### Screening crystals that contain aluminium by formation energy

Goal: a formation energy of -3.2058 eV/atom, within 0.1000 eV/atom, among 14 crystals that contain aluminium. The formation energy comes from r2SCAN+D3(BJ) calculations in the unnamed code, one candidate at a time.

Below, the candidates are listed with their volume per atom, taken from earlier calculations.

| candidate | volume per atom (Å³) |
|---|---|
| ScAlO3 (R3c) | 9.7 |
| Zn2AlAgSe2S2 (Fmm2) | 21.6 |
| AlGaO3 (Cmc2_1) | 9.8 |
| Na2Al3AgO6 (C2/c) | 9.7 |
| Al4GaN5 (R-3m) | 8.4 |
| Al2TeSe (R3m) | 28.0 |
| ScAlN2 (C2/m) | 9.8 |
| Al4Ga2Tl6Se9S3 (Cm) | 27.0 |
| Zr3TiAl3Sn (Pm) | 18.8 |
| Al2In2As3N (Amm2) | 21.5 |
| AlGaAg2O4 (R-3m) | 11.4 |
| AlB2N3 (R32) | 10.6 |
| AlInCu2O4 (P-3m1) | 11.6 |
| Ti2AlO5 (Cmcm) | 10.7 |

Earlier results for crystals that contain aluminium show that those with a larger volume per atom mostly have a higher formation energy. This guides the choice of the next candidate.

First candidate: Al2TeSe, with a formation energy of -0.5880 eV/atom. Since the value is too high, a smaller volume per atom is needed. Ti2AlO5 has 10.7 Å³ and gives -3.2657 eV/atom. So this is the crystal that fits the target of -3.2058 eV/atom. The search ends after two runs.